### Candidates for a given minimum direct gap among crystals that contain aluminium

It is to be found which of 12 crystals that contain aluminium reaches a minimum direct gap of 3.12 eV to within 0.10 eV. For this, PBEsol calculations in VASP are run on one candidate at a time. Below, the candidates are listed together with their volume per atom, known from earlier calculations.

| candidate | structure | volume per atom (Å³) |
|---|---|---|
| Al2BAs3 | Imm2 | 19.5 |
| Al2Ga6As7P | P3m1 | 22.4 |
| Al3SbAsP | Cm | 24.0 |
| Al5AsP4 | I-4 | 20.9 |
| Al5B2N7 | R3m | 9.2 |
| Al2GaInN4 | R3m | 11.9 |
| YbLaAl2O6 | P-3m1 | 12.2 |
| AlGa4InP6 | Cm | 21.0 |
| AlAgHg2S4 | I-42m | 23.0 |
| Al3Ga5C6 | Pm | 11.9 |
| AlGa2As3 | I-4m2 | 22.8 |
| Al2InN3 | I4/mmm | 10.0 |

The selection is guided by a trend seen in earlier results for crystals that contain aluminium: where the volume per atom is larger, the minimum direct gap is mostly smaller.

A first calculation was made for AlAgHg2S4, giving 0.49 eV.

To bring the result up, a candidate with a smaller volume per atom is needed. The next calculation is for Al2InN3, with a volume per atom of 10.0 Å³, and gives 3.09 eV.

The target of 3.12 eV is met by this crystal, so the search is ended here.